This entry tracks a search for the strain along [111] under uniaxial stress that brings the volume per atom of YSn3 (Cu3Au type) to 25.704 Å³, within 0.010 Å³, using r2SCAN calculations in the unnamed code. Calculations are available only at the following settings: -3.6, -2.4, -1.2 and 0 %.

Starting from 0 %, the first result is 25.884 Å³.

The value so far is too high. Since stretching a crystal usually gives it more volume, the next setting to try is -2.4 %, which gives 25.711 Å³.

At -2.4 % the result is 25.711 Å³, close enough to 25.704 Å³. The search took two runs.